Our question concerns Li2MgPbP2O8 (P-3): what strain along [11-20] under uniaxial stress brings its transverse strain to -0.277 %, give or take 0.060 %? To find out, we run CHGNet 0.3.0 calculations in the chgnet package. Only -1.6, -0.8, +0.8 and +1.6 % are available as settings for the runs, and any answer must be chosen from among them.

As a starting point we take -1.6 %, and the result is 0.625 %.

Our current result is too high, and we know that a crystal that is stretched in one direction usually shrinks across it. This tells us which side of the range to search, and the next run, with -0.8 %, gives 0.289 %.

A straight line through the last two runs reaches the target at about +0.55 %. The nearest available setting is +0.8 %, and it gives -0.263 %.

The result is within the accepted tolerance, so we can stop.